# Which of the crystals of two elements reaches a target Young's modulus

To identify which of 8 crystals of two elements has a Young's modulus of 19.24 GPa within 4.00 GPa, we calculate the candidates one at a time with LDA in Quantum ESPRESSO 7.5. Earlier calculations provide the mean nearest-neighbour distance for every candidate, as the following table shows.

\begin{tabular}{lrr}
\hline
candidate & structure & mean nearest-neighbour distance (Å) \\
\hline
Na2Te & antifluorite & 3.0820 \\
CaH2 & fluorite & 2.2938 \\
BaF2 & fluorite & 2.6307 \\
SiGe & P3m1 & 2.3674 \\
GaAs & zinc blende & 2.4282 \\
InAs & zinc blende & 2.6111 \\
CdSe & zinc blende & 2.6052 \\
Cs2Te & antifluorite & 3.7274 \\
\hline
\end{tabular}

In earlier results for crystals of two elements, the Young's modulus is mostly lower where the mean nearest-neighbour distance is larger. This guides which candidate we examine next.

The search begins with GaAs, which yields 113.92 GPa. To bring the value down, we select Na2Te, whose mean nearest-neighbour distance of 3.0820 Å is larger, and obtain 31.23 GPa. Since the result is too high, the next candidate has a larger mean nearest-neighbour distance. For Cs2Te (3.7274 Å), we obtain 10.71 GPa. Search terminated without result. From the results so far and the search rule, the sought crystal should have a mean nearest-neighbour distance between 3.0820 Å and 3.7274 Å. None of the untried candidates falls in this interval. Closest value obtained: 10.71 GPa, for Cs2Te.